To find the share of Te replaced by S giving InSiTe3 (single layer) a lattice parameter a of 6.1905 Å (tolerance 0.0400 Å), a series of HSE06 calculations was carried out in VASP 6.6.1. Calculations are available only at 0, 16.7, 66.7, 83.3 and 100 %.

The first run, at 0 %, gives 7.0779 Å. With the first result too high at an end of the range, only one side of the settings was left to try. Setting 16.7 % came next and yielded 6.9294 Å. On a linear estimate from the two latest runs, the target lies near 100 %. The nearest setting is 100 %, giving 6.2123 Å. That is close enough to the target of 6.1905 Å, and the search stops after three runs.